## Finding the share of Ta replaced by Zr that gives TaC (rock salt) the wanted mean nearest-neighbour distance

To find the share of Ta replaced by Zr that brings the mean nearest-neighbour distance of TaC (rock salt) to 2.3266 Å, within a tolerance of 0.0060 Å, a sequence of MACE-MPA-0 calculations was run with MACE. Calculations are available only at 0, 25, 50, 75 and 100 %, so the answer has to be drawn from these settings.

The opening run is made at 0 % and returns 2.2349 Å.

A value that is too low at the very end of the range leaves only the settings on one side to be tried, and the search accordingly moved to 25 %, where the result was 2.2623 Å.

On a linear estimate the target lies at about 84 %, and at 75 %, the nearest setting available, one obtains 2.3266 Å.

This lies within the tolerance, and the search ended there.